Which of 12 crystals that contain arsenic comes to a maximum zone-centre phonon frequency without LO shift of 274.1 cm⁻¹, give or take 10.0 cm⁻¹? To find out, PET-OMAD-S calculations in UPET are run for one candidate at a time.

For each candidate the mean nearest-neighbour distance is already known from earlier calculations, and these values are collected in the following table.

\begin{tabular}{lr}
\hline
candidate & mean nearest-neighbour distance (Å) \\
\hline
Ag3AsS4 (I-42m) & 2.33 \\
Al2Ga2InAs5 (I-4m2) & 2.48 \\
Nb3AsP2 (Cm) & 2.53 \\
Sc2ZrAs2Se2 (Pmmm) & 2.67 \\
Ga5SbAsP3 (R3m) & 2.39 \\
In6AsPN4 (P3m1) & 2.24 \\
Al3Ga3Sb5As (P3m1) & 2.60 \\
GaInAsN (R3m) & 2.24 \\
AlInAsP (R3m) & 2.47 \\
Ga8SbAs6P (Pmm2) & 2.44 \\
Ga4InSb3As2 (R3m) & 2.57 \\
AlIn5As2N4 (Cm) & 2.15 \\
\hline
\end{tabular}

Among crystals that contain arsenic, a larger mean nearest-neighbour distance has generally gone together with a lower maximum zone-centre phonon frequency without LO shift in earlier results, which helps to decide which candidate to try. The calculation for AlInAsP, the first candidate, yields a maximum zone-centre phonon frequency without LO shift of 411.8 cm⁻¹. That is too high, so a crystal with a larger mean nearest-neighbour distance is chosen next: Al3Ga3Sb5As, whose mean nearest-neighbour distance is 2.60 Å. It gives 346.0 cm⁻¹. As the result is too high, the search moves to a larger mean nearest-neighbour distance and takes Sc2ZrAs2Se2 (2.67 Å), which comes out at 273.4 cm⁻¹. This meets the target of 274.1 cm⁻¹ within the tolerance, so this crystal is the match, after three runs.